The aim of this search is the pressure that brings the change in volume per atom of Al2O3 (R-3c) to -4.53 % within 0.20 %. All runs use PET-OMat-S in UPET. I have set up calculations at 3, 6, 9 and 12 GPa only. Settings between these values are not possible.

My first calculation was at 9 GPa. The result is -3.56 %. This is too high. One run does not tell me which direction to go, so I made a second run at 6 GPa, which gives -2.44 %. Fitting a line to the last two runs puts the target at about 11.6 GPa, so I went to 12 GPa as the nearest setting. It gives -4.61 %. That is close enough to the target of -4.53 %, and the search ends here.